Among 13 point defects in crystals that contain oxygen, a crystal with a defect formation energy of 1.880 eV within 0.200 eV is sought. The defect formation energy is calculated for one candidate at a time, with rVV10 in the unnamed plane-wave code.

The table below lists the outward shift of the neighbours of each candidate, taken from earlier calculations.

| candidate | crystal structure | defect | mean outward shift of neighbours (Å) |
|---|---|---|---|
| MgO | rock salt | Mg vacancy, cell of 53 atoms | 0.1 |
| WMoO6 | Pm | O vacancy (site 6 of 6), cell of 31 atoms | 0.5 |
| Cu2SO4 | Fddd | S-on-Cu antisite, cell of 28 atoms | 0.1 |
| CrO3 | Ama2 | Cr vacancy, cell of 31 atoms | -0.3 |
| BiBrO | P4/nmm | Bi vacancy, cell of 23 atoms | 0.2 |
| MoO3 | P2_1/m | O vacancy (site 2 of 3), cell of 31 atoms | 0.0 |
| AgCNO | Cmcm | N-on-C antisite, cell of 32 atoms | -0.5 |
| Sn2O3 | C2/m | Sn vacancy (3-fold site), cell of 29 atoms | 0.1 |
| SnO | Pmn2_1 | Sn vacancy, +2.4% biaxial strain in the (010) plane, cell of 31 atoms | 0.4 |
| GeSnO4 | P-3m1 | Ge vacancy, cell of 23 atoms | 0.2 |
| SnPbO2 | I-4m2 | Pb vacancy, cell of 31 atoms | 0.2 |
| Bi2SeO5 | Aem2 | O vacancy (site 1 of 6), cell of 31 atoms | -0.3 |
| PbO | Pbcm | Pb vacancy, cell of 31 atoms | 0.5 |

The choice is guided by earlier results for point defects in crystals that contain oxygen, in which a larger outward shift of the neighbours mostly came with a higher defect formation energy.

The defect formation energy of the Pb vacancy in SnPbO2, taken first, comes out as 2.718 eV. As the last value lies above the target, the Mg vacancy in MgO, with a smaller outward shift of the neighbours of 0.1 Å, follows. It yields 2.365 eV. The last two results, joined by a straight line, point to an outward shift of the neighbours of about 0.0 Å. The candidate the O vacancy in MoO3, with 0.0 Å, lies closest and gives 4.547 eV. The value obtained for the O vacancy in MoO3 moved in the wrong direction, so the outward shift of the neighbours alone does not decide the outcome. Further candidates are calculated. With the result too high, the Cr vacancy in CrO3 is calculated next, as its outward shift of the neighbours of -0.3 Å is smaller. The value obtained is 2.017 eV. This is the crystal that was looked for. The search is concluded after four runs.